Finding the biaxial strain in the (001) plane that gives Zn2GaPN4 (I-4) a target density

For Zn2GaPN4 (I-4) we ask which biaxial strain in the (001) plane gives a density of 5.54 g/cm³ within 0.01 g/cm³. The answer comes from a series of r2SCAN calculations carried out in the unnamed plane-wave code. The available settings are 0, +1, +2 and +3 %, and no others can be used for a run.

We begin with 0 %, which gives 5.63 g/cm³. At this point the value is too high. Recall that stretching a crystal usually lowers its density. Following this, we move to +1 %, which gives 5.58 g/cm³. A linear estimate from the last two runs puts the target near +1.8 %. We run at +2 %, the closest available setting, and get 5.54 g/cm³. This is close enough to 5.54 g/cm³, so the search is complete after three runs.